Adjusting biaxial strain in its plane to reach a target film height in ReMoS4 (single layer)

For ReMoS4 (single layer), the biaxial strain in its plane is varied until the film height comes to 3.018 Å within 0.009 Å, with each run calculated by r2SCAN in VASP. Runs are possible only at the following settings: 0, +1.5, +3 and +4.5 %.

Starting at +4.5 %, the calculation gives 2.996 Å.

Too low at the extreme setting means the remaining settings are all on one side. The next run uses +1.5 % and returns 3.105 Å.

The results at +1.5 % and +4.5 % lie on either side of the target. A run at +3 %, between them, gives 3.043 Å.

No available setting gives a result within the tolerance. The target 3.018 Å falls between the results for +3 % and +4.5 %, two neighbours, and +4.5 % comes closest at 2.996 Å. Interpolating in a straight line gives about +3.8 %.

For reference, all runs carried out so far are collected here in the order they were made.

| strain (%) | height (Å) |
|---|---|
| 4.5 | 2.996 |
| 1.5 | 3.105 |
| 3 | 3.043 |